Selecting a crystal with a target band gap from single layers that contain iodine

Which of 11 single layers that contain iodine reaches a band gap of 1.9 eV, within 0.1 eV? To answer this, the band gap is calculated with PBEsol in GPAW, one candidate after another. The mean nearest-neighbour distance of each candidate, known from earlier calculations, is listed in the following table.

\begin{tabular}{lr}
\hline
candidate & mean nearest-neighbour distance (Å) \\
\hline
Rh3IrAs4I4 & 2.54 \\
Na2ReI6 & 2.82 \\
ZnGeI4 & 2.86 \\
Zr2Hf2P4I3Cl & 2.63 \\
CuTe2I & 2.54 \\
SrPbPI & 2.97 \\
TiIN & 2.27 \\
Y6I5Cl & 2.96 \\
InI3 & 2.91 \\
BaIBr & 3.28 \\
YTeI & 3.02 \\
\hline
\end{tabular}

Previous results for single layers that contain iodine suggest a common trend: where the mean nearest-neighbour distance is larger, the band gap is mostly larger as well, and the search draws on this.

The search opens with ZnGeI4, for which the band gap comes to 1.6 eV. Since this is too low, a crystal with a larger mean nearest-neighbour distance is taken next: InI3, with a mean nearest-neighbour distance of 2.91 Å, which gives 1.8 eV. With this result, the crystal in question is identified as the one that was sought, after two runs in total.